Question: which of the 9 crystals of four elements reaches a minimum direct gap of 0.791 eV, within 0.090 eV? It is answered by calculating one candidate at a time with AM05 in Quantum ESPRESSO. The table gives the known mean atomic mass of the candidates:

| candidate | structure | mean atomic mass (u) |
|---|---|---|
| KLaZr2O6 | Fm-3m | 45.6 |
| Ba2TiSnO6 | Fm-3m | 53.7 |
| MgBeHg2Te4 | P3m1 | 118.1 |
| Li2NbBiO6 | R-3 | 41.2 |
| Li2TaNbO6 | R-3 | 38.4 |
| CaZrAl2O6 | P4/mmm | 28.1 |
| Ba2CdWO6 | Fm-3m | 66.7 |
| Zn3HgSeS3 | P3m1 | 71.5 |
| BaCaLi2Sb2 | P-3m1 | 72.5 |

Among crystals of four elements, a higher mean atomic mass has mostly gone with a smaller minimum direct gap in earlier results, so the search uses this as a guide.

First comes MgBeHg2Te4. Its minimum direct gap is 0.243 eV. Too low. Next is Zn3HgSeS3, chosen for its lower mean atomic mass of 71.5 u, and it gives 0.775 eV. The search therefore ends here, after two runs, with the crystal that reaches 0.791 eV.